At which biaxial strain in the (0001) plane does Ta4CN (P31m) reach a mean nearest-neighbour distance of 2.1514 Å, within 0.0010 Å? This is determined by calculations with PBEsol in Quantum ESPRESSO. No runs are provided outside the set -1, -0.5, 0, +0.5 and +1 %.

At -0.5 %, the first calculation yields 2.1462 Å.

Value so far: too low. Physically, stretching a crystal usually moves its atoms apart. The search therefore moves to 0 %, with the result 2.1510 Å.

That lies within the tolerance, so no further runs are made.